We want the pressure at which Ba2LaTaO6 (R-3) has a lattice parameter c of 14.42 Å, to within 0.04 Å, and we find it with PET-OMAD-S calculations in UPET. Only 0, 4, 8 and 16 GPa are available as settings for the runs.

The first run, at 0 GPa, gives 14.63 Å.

The value so far is too high. Since pressure usually shortens the lattice parameters, the next setting to try is 8 GPa, which gives 14.24 Å.

On a straight line through the last two points, the target sits at about 4.3 GPa. The closest setting available is 4 GPa, with a result of 14.42 Å.

This is close enough to the target of 14.42 Å, and the search stops.

The following table gathers the runs from start to finish, in the order they were made.

```
pressure (GPa)  c (Å)
0               14.63
8               14.24
4               14.42
```